For Ge2Sb2Te3S2 (Cm), a density of 6.10 g/cm³ is wanted, within 0.05 g/cm³. The pressure that gives it is found from r2SCAN calculations in VASP 6.6.1. The runs are limited to 0, 2, 4 and 6 GPa.

The first run is made at 0 GPa. It gives 5.12 g/cm³. 2 GPa is chosen next. The reason is that the current value is too low and pressure raises the density. The run at 2 GPa gives 5.55 g/cm³. The target is placed at about 4.6 GPa by a straight line through the last two runs. The run at 4 GPa, the nearest setting, gives 5.86 g/cm³. The last two runs are joined by a straight line. It meets the target at about 5.5 GPa. At 6 GPa, the nearest setting, 6.09 g/cm³ is found. With this, the tolerance is met after four runs. No further runs are made.